## Tuning the mean nearest-neighbour distance of ZnS (wurtzite) by means of the biaxial strain in the (10-10) plane

At what biaxial strain in the (10-10) plane does the mean nearest-neighbour distance of ZnS (wurtzite) reach 2.317 Å, to within 0.001 Å? This is answered with a series of SCAN calculations in GPAW 26.7.0. No intermediate settings are available, as runs are limited to -0.75, 0, +0.75 and +1.5 %.

The search begins with a run at 0 %. The result is 2.324 Å. Because stretching a crystal usually moves its atoms apart and the current value is too high, the workflow selects -0.75 % as the next setting. It returns 2.316 Å. With this value inside the tolerance, the workflow finishes. For reference, interpolating between runs places exactly 2.317 Å at around -0.656 %.